The task is to find, among 10 crystals of four elements, one whose Debye temperature equals 418 K within 20 K. Each candidate is calculated in turn with UPET at the PET-OMat-S level.

Each candidate is listed with its mean atomic mass, which is known beforehand.

```
candidate,structure,mean atomic mass (u)
Ta2CrMoP4,Pm,79.2
Ga2In3As3P2,Imm2,77.1
CoPd3Si2Ge2,P4mm,72.5
NbCrW2N4,P3m1,71.1
CrW2MoN4,P3m1,71.5
Ni3CuSn2Bi,Cm,98.0
Cd6TeSe3S2,P2,91.9
Ca2SnPI3,P4/mmm,87.2
Mg2SiGeN4,P2_1,25.7
ZrTi3Nb2N6,P3m1,42.1
```

In earlier results for crystals of four elements, the mean atomic mass and the Debye temperature mostly change in opposite directions: a higher mean atomic mass is accompanied by a lower Debye temperature. The choice of candidates follows this trend.

1. The first crystal calculated is ZrTi3Nb2N6, with a Debye temperature of 668 K.
2. As the value lies above the target, NbCrW2N4 is selected, having a higher mean atomic mass of 71.1 u. It gives 591 K.
3. The value exceeds the target. Next, Cd6TeSe3S2 is chosen for its higher mean atomic mass (91.9 u), and 205 K is obtained.
4. A straight line through the last two results puts the target at a mean atomic mass of about 80.4 u. Of the candidates left, Ta2CrMoP4 comes nearest, at 79.2 u. It gives 413 K.

The crystal looked for is thus identified, its result matching the target of 418 K.